GaIn2Sb3 (I-4m2): search over biaxial strain in the (001) plane for a target volume per atom

Task: find the biaxial strain in the (001) plane at which the volume per atom of GaIn2Sb3 (I-4m2) reached 35.440 Å³, within 0.050 Å³. Calculations were run with PBE in CP2K. Settings available for the runs: 0, +1, +2 and +3 %. Nothing in between could be run.

Started at 0 %. Result: 34.717 Å³.
Result too low. Because stretching a crystal usually gives it more volume, the search moved to +2 %, which returned 35.409 Å³.
This result was close enough to the target of 35.440 Å³, within the tolerance, and the search was finished.